Problem: at which pressure does the lattice parameter c of ZrTi2VSi4 (Pmm2) reach 4.3145 Å, within 0.0900 Å? Calculations with r2SCAN in the unnamed code answer this. Only the following settings are available: 0, 4, 8 and 16 GPa.

Starting at 4 GPa, the result is 4.5598 Å. The value so far is too high. Since pressure usually shortens the lattice parameters, the next setting is 16 GPa, which gives 4.0596 Å. The straight line through the last two points meets the target near 9.9 GPa. Next, then, is 8 GPa, with 4.4900 Å. Between the neighbouring settings 8 GPa and 16 GPa the result passes the target of 4.3145 Å, yet both miss the tolerance. So the search ends without a match. 8 GPa comes closest with 4.4900 Å, and a straight line between the two points gives about 11.3 GPa for the target.